This section determines the strain along [001] under uniaxial stress that gives Ge5SnTe4Se2 (Cm) a density of 5.641 g/cm³, within 0.010 g/cm³, from PET-OMat-S calculations in UPET. The available settings are limited to -2, -1, 0, +1 and +2 %.

The search begins at 0 %, which gives 5.733 g/cm³. We know that stretching a crystal usually lowers its density. As the present value is too high, the search continues with +1 % and obtains 5.684 g/cm³.

The last two runs define a straight line that meets the target at about +1.9 %. We therefore calculate at +2 %, the nearest option, which gives 5.636 g/cm³. The result meets the target of 5.641 g/cm³ within the tolerance, so the search stops after three runs.